# Screening of crystals that contain boron for a chosen band gap

Among 11 crystals that contain boron, one with a band gap of 8.5 eV is sought. The tolerance is 0.2 eV. Calculations use HSE06@PBE in GPAW 26.7.0 and cover one candidate per run. The calculations used structures relaxed earlier with r2SCAN.

The mean atomic mass is available for all candidates. The table shows it.

| candidate | structure | mean atomic mass (u) |
|---|---|---|
| Al3InBP5 | Cm | 36.14 |
| GaBAsP | R3m | 46.61 |
| ZrBN2Cl | I-4m2 | 33.10 |
| B3Sb2As | Imm2 | 58.48 |
| B3AsP2 | Cm | 28.22 |
| Ca4LiB3N6 | Im-3m | 20.27 |
| Al2BN3 | P6_3mc | 17.80 |
| AlGaBAs3 | P3m1 | 55.38 |
| B2O3 | P3_121 | 13.92 |
| B4SbAsP2 | Pmm2 | 37.73 |
| AlInB2N4 | Pm | 27.43 |

Earlier results cover crystals that contain boron. Within this group, the band gap is mostly smaller when the mean atomic mass is higher. This trend guides the next choice.

The first calculation is for Al3InBP5. The result is 1.6 eV. Too low. The next pick is Al2BN3, whose mean atomic mass is lower, at 17.80 u. It gives 5.7 eV. The result falls short. The search moves to a lower mean atomic mass. The candidate is B2O3, at 13.92 u. The result is 8.5 eV. The tolerance is met. This crystal is the result of the search.